**Product of resistivity and mean free path of Cu3Pt (Cu3Au type) as a function of pressure**

At which pressure does Cu3Pt (Cu3Au type) reach a product of resistivity and mean free path of 8.17 ×10⁻¹⁶ Ω m², within 0.02 ×10⁻¹⁶ Ω m²? Runs with PBEsol in the unnamed code answer this. Only 0, 3, 6, 9 and 12 GPa are open for calculation.

At 0 GPa the result is 8.60 ×10⁻¹⁶ Ω m². Starting at an end of the range gave a value that was too high. That leaves settings on one side only. The next run uses 6 GPa and gives 8.39 ×10⁻¹⁶ Ω m². A straight line through the last two runs reaches the target near 12.3 GPa. Nearest available setting 12 GPa gives 8.17 ×10⁻¹⁶ Ω m². Close enough to the target of 8.17 ×10⁻¹⁶ Ω m². Search finished.